Setting the strain along [001] under uniaxial stress to obtain a target volume per atom for Ba2HfTiO6 (P4/mmm)

The task is to find the strain along [001] under uniaxial stress at which Ba2HfTiO6 (P4/mmm) has a volume per atom of 13.419 Å³, to within 0.010 Å³, using calculations with PBEsol in VASP 6.6.1. The calculations in this exercise can only be run at the following settings: -1.5, -0.75, 0, +0.75 and +1.5 %.

A first run at +1.5 % gives a value of 13.643 Å³. Our current result is too high, and we know that stretching a crystal usually gives it more volume. This tells us which side of the range to search, and the next run, with +0.75 %, gives 13.586 Å³. If we draw a straight line through the two most recent results, it meets the target near -1.45 %. We therefore run at -1.5 %, the closest setting we can use, and get 13.419 Å³. The result is within the accepted tolerance, so we can stop.

The table below lists every run described above, in the order in which it was carried out.

```
strain (%)	volume per atom (Å³)
1.5	13.643
0.75	13.586
-1.5	13.419
```